Finding the biaxial strain in the (0001) plane at which Hf3Al4C6 (R-3m) has the wanted mean nearest-neighbour distance

Using PET-OMAD-S in UPET 0.3.1, we search for the biaxial strain in the (0001) plane that brings the mean nearest-neighbour distance of Hf3Al4C6 (R-3m) to 2.083 Å, accepting any result within 0.001 Å. The calculations can be done at -2.25, -1.5, -0.75 and 0 % and at no other settings.

The first run, at 0 %, gives 2.109 Å. Our current value was too high. Physics helps here: stretching a crystal usually moves its atoms apart. That fixes the side of the next setting, -0.75 %, and the run there gave 2.100 Å. A linear estimate from the two most recent runs gives about -2.17 %. The nearest available setting is -2.25 %, which yields 2.083 Å. The value is within the tolerance, and we stopped the search at this point, after three runs in total.